Which of the crystals that contain titanium has the required formation energy

We look among 12 crystals that contain titanium for one with a formation energy of -3.058 eV/atom, to within 0.100 eV/atom. Each candidate is calculated separately with optB88-vdW in SIESTA. We already have the mean atomic mass for all candidates, as listed here.

| candidate | structure | mean atomic mass (u) |
|---|---|---|
| Ba2HfTiO6 | P4mm | 60 |
| Sr3Ti2SnO9 | P4/mmm | 41 |
| ZrTiSiSnO8 | P-1 | 34 |
| Ti2I3Cl3 | Pm | 73 |
| ZrTiSe6 | Pm | 77 |
| Ti2NbN3 | Immm | 38 |
| Zr2TiSiO8 | C2/m | 32 |
| TiGa | P4/mmm | 59 |
| TiTa2Si4Ge2 | C222 | 74 |
| Hf2TiNbO8 | Cmm2 | 52 |
| TiSe2 | R-3m | 69 |
| CaTi2SnO6 | P4mm | 35 |

For crystals that contain titanium, previous results indicate that the formation energy mostly rises with the mean atomic mass: a higher mean atomic mass tends to mean a higher formation energy. The choice of candidate follows this trend.

1. First up is Zr2TiSiO8, with a calculated formation energy of -3.316 eV/atom.
2. The result falls short, so we pick CaTi2SnO6, with a higher mean atomic mass of 35 u. Its result is -3.051 eV/atom.

CaTi2SnO6 meets the target with -3.051 eV/atom.